Screening crystals of space group Imm2 for a target volume per atom

Which of 10 crystals of space group Imm2 has a volume per atom of 7.6 Å³, to within 0.7 Å³? To answer this, the volume per atom is calculated candidate by candidate with MACE-MPA-0, using MACE.

To guide the search, we use the mean atomic mass, which is known for each candidate and is shown below.

```
candidate   mean atomic mass (u)
KLi2AuO2                   46.99
Fe3NiB4                    33.68
In3SbN2                    82.37
Si4Ge4SnC                  53.36
Zn2NiTe3                   95.38
Ti2NbCN2                   38.11
ZrHfNb2Si8                 56.68
Ga2Se3                     75.27
Ta2AsP                    116.95
Cd4HgTe5                  128.82
```

Since earlier results for crystals of space group Imm2 show a larger volume per atom mostly accompanying a higher mean atomic mass, this relation serves as a guide in the search.

For Ta2AsP, with which the search opens, the result is 16.5 Å³.

To bring the value down toward the target, a crystal with a lower mean atomic mass is chosen next: In3SbN2, at 82.37 u, which gives 20.6 Å³.

With In3SbN2 the value moved in the wrong direction, so the mean atomic mass alone does not decide the result. Nevertheless, the search is continued. To bring the value down toward the target, a crystal with a lower mean atomic mass is chosen next: Fe3NiB4, at 33.68 u, which gives 7.8 Å³.

With this value inside the tolerance, the crystal sought has been found, and the search ends after three runs.